# Searching over the thickness of a film with (110) faces for a chosen electron affinity of BN (zinc blende)

To find the thickness of a film with (110) faces at which the electron affinity of BN (zinc blende) comes to 4.158 eV (within 0.002 eV), I ran PBE calculations in GPAW. As for the grid, it covers 5.1, 7.7, 10.3 and 12.8 Å and nothing in between, since no other settings could be run.

A first run at 10.3 Å yields 4.153 eV.

That is too low, and one run doesn't show which way to go, so the second run is at 5.1 Å. It gives 3.895 eV.

On the other side, at 12.8 Å, the result is 4.157 eV.

That matches 4.158 eV within tolerance, so the search is done.